Which of the crystals that contain indium meets the elastic constant C11 requirement

This memo describes a search among 13 crystals that contain indium for a crystal whose elastic constant C11 is 223.74 GPa, within 8.00 GPa. Each candidate is calculated in turn with SevenNet-0 in SevenNet 0.13.0. Earlier calculations give the mean nearest-neighbour distance of each candidate, as listed below.

```
candidate	mean nearest-neighbour distance (Å)
NaInSe (P4/mmm)	2.883
Sc3In2N5 (I4/mmm)	2.271
AlInCdO4 (R3m)	2.018
MgAlInO4 (R3m)	1.963
AlGaIn2O6 (P-6m2)	1.985
AlIn3C2O2 (P3m1)	2.110
AlGaIn2Sb4 (P3m1)	2.756
GaInAs2 (I-42d)	2.548
ScAlInBiO6 (R3)	2.036
In2Co (I4/mmm)	2.746
BaInH3 (cubic perovskite)	2.334
In3Sb2P (I-4m2)	2.744
ZnInNiSb (P3m1)	2.587
```

Among crystals that contain indium, a larger mean nearest-neighbour distance has mostly gone together with a lower elastic constant C11 in earlier results, and the search uses this to choose the next candidate.

1. The first candidate is In3Sb2P, and its elastic constant C11 comes out at 54.99 GPa.
2. That is too low. A candidate with a smaller mean nearest-neighbour distance is needed, so AlIn3C2O2 (2.110 Å) comes next and gives 151.29 GPa.
3. The result is below the target. We therefore move to a crystal with a smaller mean nearest-neighbour distance, namely MgAlInO4 (1.963 Å), which gives 229.17 GPa.

This is the crystal the search was looking for.